**A crystal with a target volume per atom among crystals of the CsCl type**

The question is which of 9 crystals of the CsCl type has a volume per atom of 16.975 Å³, within 0.200 Å³. I calculated the volume per atom one candidate at a time with RPBE in GPAW 26.7.0. The mean atomic mass is already known for every candidate, as listed below.

| candidate | mean atomic mass (u) |
|---|---|
| IrMo | 144.1 |
| AlCo | 43.0 |
| AlFe | 41.4 |
| AgW | 145.9 |
| AgMo | 101.9 |
| HfPt | 186.8 |
| AlNi | 42.8 |
| AlRu | 64.0 |
| CuIr | 127.9 |

Earlier results for crystals of the CsCl type suggest that the volume per atom is mostly larger when the mean atomic mass is higher. That guided my choice. For IrMo, my first candidate, the volume per atom is 15.682 Å³. To bring the value up, HfPt is chosen for its higher mean atomic mass (186.8 u). Result: 18.884 Å³. Linearly, the last two results point to a mean atomic mass of about 161.3 u. The nearest remaining crystal is AgW with 145.9 u. It comes out at 16.904 Å³. So this crystal is the answer, after three runs.